# Finding the right biaxial strain in the (001) plane for the volume per atom of NiSi2 (fluorite)

The question was at which biaxial strain in the (001) plane the volume per atom of NiSi2 (fluorite) reaches 13.06 Å³, to within 0.01 Å³. I've tried to answer it with r2SCAN calculations in VASP 6.6.1. We can run at -0.75, 0, +0.75 and +1.5 %, but not at anything in between or beyond those.

Starting at 0 %, I obtained 13.00 Å³. Because stretching a crystal usually gives it more volume, a value that is too low tells you which side of the range to search. I therefore went to +1.5 % and got 13.11 Å³. A linear estimate from the last two points puts the target at roughly +0.82 %, so the next run was at +0.75 %, the closest available setting, giving 13.06 Å³. That falls within the tolerance, so no further runs were needed.